The aim is to find, among 15 crystals that contain titanium, one with a formation energy of −0.87 eV/atom (tolerance 0.10 eV/atom). Candidates are calculated one by one using PBE in GPAW 26.7.0. For each candidate, the mean nearest-neighbour distance is already known from earlier calculations and is given here.

| candidate | mean nearest-neighbour distance (Å) |
|---|---|
| ZrTiNb2Si4 (Pmm2) | 2.635 |
| TiGeO3 (P4mm) | 1.917 |
| Zr2TiC3 (Immm) | 2.268 |
| TiTaC2 (R-3m) | 2.201 |
| TiCrAlC (P-3m1) | 2.195 |
| MgTi2O5 (Cmc2_1) | 1.928 |
| Ba3HfTi2O9 (P-3m1) | 2.185 |
| TiSnAs2S2 (Imm2) | 2.533 |
| HfTi2PbS6 (P4/mmm) | 2.541 |
| Ti8Al2C3N3 (P-3m1) | 2.195 |
| BaTiTe2H2 (Pmm2) | 2.352 |
| TiTaO4 (I-4m2) | 2.008 |
| TiIrSi2 (Pmn2_1) | 2.485 |
| TiSiO4 (P-3m1) | 1.703 |
| TiAl2Ag (P-6m2) | 2.810 |

Earlier results for crystals that contain titanium show that those with a larger mean nearest-neighbour distance mostly have a higher formation energy, and this guided the choice of candidates.

First candidate: MgTi2O5, −2.96 eV/atom. To bring the value up, a candidate with a larger mean nearest-neighbour distance is needed. TiIrSi2, whose mean nearest-neighbour distance is 2.485 Å, gives −0.56 eV/atom. Taking the last two results as points on a straight line places the target at a mean nearest-neighbour distance near 2.413 Å. With 2.352 Å, BaTiTe2H2 is the nearest remaining candidate. It gives −0.64 eV/atom. Draw a straight line through the last two results. It reaches the target near a mean nearest-neighbour distance of 1.970 Å. The closest remaining candidate is TiTaO4 (2.008 Å), and it gives −2.82 eV/atom. On a linear estimate the target corresponds to a mean nearest-neighbour distance of about 2.316 Å. Among those left, Zr2TiC3 lies closest with 2.268 Å. Its result is −0.86 eV/atom. The result lies within the tolerance, which makes this the crystal being looked for.